### Finding a target band gap among crystals of space group Fm-3m that contain chlorine

Among 11 crystals of space group Fm-3m that contain chlorine, which one has a band gap of 2.9 eV to within 0.1 eV? We calculate the band gap with PBE in GPAW, taking one candidate at a time. The crystal structures used here had been relaxed beforehand with PBEsol. The table below gives the mean atomic mass of each candidate, which is known beforehand.

| candidate | mean atomic mass (u) |
|---|---|
| Na2TiCl6 | 34.1 |
| K2TiCl6 | 37.6 |
| K2MoCl6 | 43.0 |
| Cs2YAgCl6 | 67.5 |
| K2TeCl6 | 46.5 |
| Cs2LiSbCl6 | 60.7 |
| K2TaCl6 | 52.4 |
| Cs2ScTlCl6 | 72.8 |
| Rb2TiCl6 | 47.9 |
| Cs2NaInCl6 | 61.6 |
| Cs2TiCl6 | 58.5 |

We know from earlier results that, within crystals of space group Fm-3m that contain chlorine, a higher mean atomic mass usually comes with a larger band gap, and we let this guide the choice.

The first candidate is Rb2TiCl6. Its band gap is 2.1 eV.

To raise the value, the next candidate is Cs2TiCl6, with a higher mean atomic mass, namely 58.5 u. Its result is 2.2 eV.

The result lies below the target, and we therefore turn to a crystal with a higher mean atomic mass: Cs2YAgCl6, whose mean atomic mass is 67.5 u. It gives 3.9 eV.

A linear estimate based on the last two points places the target at a mean atomic mass of roughly 62.2 u. We therefore calculate Cs2NaInCl6, whose mean atomic mass of 61.6 u is closest, and obtain 3.2 eV.

From a straight line through the two latest results, the target should be near a mean atomic mass of 59.1 u. The nearest candidate left is Cs2LiSbCl6, at 60.7 u, with a result of 2.9 eV.

This crystal therefore meets the target of 2.9 eV within the tolerance, and the search ends after five runs.